At which thickness of a film with (001) faces does the band gap of CaSe (rock salt) reach 2.44 eV, within 0.01 eV? We answer this with calculations using PBE+D3 in CP2K. One practical point before we go on: calculations can be done only at 5.9, 8.8, 11.8 and 14.7 Å.

We start at 11.8 Å and get 2.38 eV. Since the value is too low and we do not yet know which way to go, we add a run at 8.8 Å, which gives 2.44 eV. This result is within the tolerance, and we are done after two runs.